# The net spin moment per atom of CoSn (P6/mmm) as a function of share of Co replaced by Mn

Using PBEsol in VASP, we search for the share of Co replaced by Mn that gives CoSn (P6/mmm) a net spin moment per atom of 0.652 μB, within a tolerance of 0.030 μB. Calculations can be done at 33.3, 50, 83.3 and 100 % and at no other settings.

A first run at 33.3 % comes out at 0.498 μB. We started at the edge of the range and landed too low. From here the search can only go one way, so we try 50 %. This gives 0.651 μB. This is within the tolerance, and no further runs are needed.